# Crystals with the spinel structure screened by Debye temperature

The aim was to find which of 12 crystals with the spinel structure had a Debye temperature of 383.5 K, within 20.0 K. The Debye temperature was calculated for one candidate at a time with PBEsol in VASP.

For each candidate, the mean nearest-neighbour distance from earlier calculations is given here.

```
candidate  mean nearest-neighbour distance (Å)
Hf2SiN4                                  1.922
Y2MgS4                                   2.547
MgIn2O4                                  2.074
Li2CdCl4                                 2.490
MgAl2O4                                  1.926
La2CdS4                                  2.667
MgGa2O4                                  1.981
MnGa2O4                                  2.007
Mg2SiSe4                                 2.420
CdAl2O4                                  1.968
ZnIn2O4                                  2.068
Zr2SiN4                                  1.932
```

Among crystals with the spinel structure, a larger mean nearest-neighbour distance mostly went with a lower Debye temperature in earlier results, and the search made use of this.

The first calculation, for La2CdS4, gave a Debye temperature of 222.6 K.

Since the value was too low, Li2CdCl4 was calculated next, as its mean nearest-neighbour distance of 2.490 Å was smaller. The result was 226.4 K.

The result was below the target, and the next candidate was chosen with a smaller mean nearest-neighbour distance. This was Mg2SiSe4 (2.420 Å), which gave 313.4 K.

This was too low, so a crystal with a smaller mean nearest-neighbour distance came next: MgIn2O4, with a mean nearest-neighbour distance of 2.074 Å. It gave 452.2 K.

The search closed without a result. From the values obtained and the rule that guided the choice of candidates, the mean nearest-neighbour distance sought lay between 2.074 Å and 2.420 Å. Of the candidates still untried, none fell between these limits. Among the crystals computed, MgIn2O4 was closest, at 452.2 K.